At which thickness of a film with (10-10) faces does the band gap of CdTe (wurtzite) reach 2.2 eV, within 0.1 eV? This is answered with r2SCAN+D4 calculations in the unnamed plane-wave code. The calculations are limited to 4, 8.1, 12.1 and 16.2 Å, and no other settings are possible.

We start at 16.2 Å and obtain 1.6 eV. Next run: 8.1 Å, which gives 1.8 eV. It was chosen because the first run used a setting at one end of the range and gave too low a value, so all remaining candidates lie on one side. The change went the right way, so we go on to 4 Å. The result is 2.2 eV. This is within the tolerance, so the search stops here.